Question: at which biaxial strain in the (0001) plane does the band gap of MoTe2 (P6_3/mmc) reach 0.686 eV, within 0.007 eV? Calculations with LDA in CP2K are used to answer it. Runs are possible only at the following settings: -1.5, -0.75, 0, +0.75 and +1.5 %.

A first calculation at 0 % gives 0.647 eV.

Since the value is too low and its dependence on the setting is not yet known, a second run is made at +1.5 %. It gives 0.579 eV.

Fitting a straight line to the last two results puts the target near -0.86 %. The run is made at -0.75 %, the nearest available setting, and gives 0.686 eV.

This is within the tolerance of the target, and the search stops after three runs.